For SiGeO4 (P-3m1), what pressure gives a mean nearest-neighbour distance of 1.6372 Å within 0.0010 Å? Calculations with PBE, done in VASP, will tell us. Only a fixed set of settings is available for the runs, namely 0, 2, 4 and 6 GPa.

The first run, at 0 GPa, gives 1.6602 Å. The result so far is too high. Since pressure usually brings the atoms closer together, the next setting should lie on the side that corrects this, so we ran 4 GPa, which gave 1.6445 Å.

A linear estimate from the last two runs puts the target at roughly 5.9 GPa. The nearest setting available is 6 GPa, and the run there yields 1.6374 Å. The value is within the tolerance, which completes the search after three runs.